# Screening films that contain silver for a chosen surface energy

Which of 12 films that contain silver reaches a surface energy of 0.372 J/m², within 0.030 J/m²? Each candidate is calculated in turn with MACE-MPA-0+D3(BJ) in MACE.

The table below lists the mean nearest-neighbour distance of every candidate, taken from earlier calculations.

```
candidate,crystal structure,film,mean nearest-neighbour distance (Å)
NaSc2AgO4(010),C2/m,8.0 Å,2.0752
RhAgO2(10-10),P6_3/mmc,10.6 Å,2.0410
AgCl(001),rock salt,16.8 Å,2.7539
InCdAgSe3(010),Cm,8.5 Å,2.5883
Ag2O3(010),Fdd2,12.8 Å,2.0181
AgP2(001),P2_1/c,10.7 Å,2.2578
InAgS2(110),I-42d,4.1 Å,2.4389
In2Ag3BiO6(010),C2/m,10.2 Å,2.1176
LaAgO2(11-20),P6_3/mmc,9.6 Å,2.1301
Ag2O(111),Pn-3m,10.9 Å,2.0781
CdAg2SiTe4(100),I-42m,15.7 Å,2.6202
NaAgO(110),I4/mmm,13.2 Å,2.1612
```

Earlier results for films that contain silver show that those with a larger mean nearest-neighbour distance mostly have a lower surface energy. The choice of candidate follows this rule.

1. For RhAgO2(10-10), the first candidate, the surface energy comes out as 1.183 J/m².
2. Too high. Moving to a larger mean nearest-neighbour distance, the next candidate is CdAg2SiTe4(100) (2.6202 Å), which gives 0.614 J/m².
3. Since the result lies above the target, the next candidate should have a larger mean nearest-neighbour distance. The choice is AgCl(001) (2.7539 Å), giving 0.367 J/m².

This crystal is therefore the one sought, found after three runs.